The aim of this series is to determine at which strain along [001] under uniaxial stress the minimum direct gap of ScInN2 (P4/mmm) reaches 0.98 eV, within 0.01 eV. Calculations with PBEsol in Quantum ESPRESSO are used to answer this. Only the settings -1.5, -0.75, 0, +0.75 and +1.5 % are open to calculation in the present work.

The initial run was made at 0 % and produced 0.95 eV. The value falls short of the target, but from one run it cannot be told which way to go. A second calculation at -0.75 % was carried out for this reason and yielded 0.98 eV. The result is within the tolerance, so no further runs are required.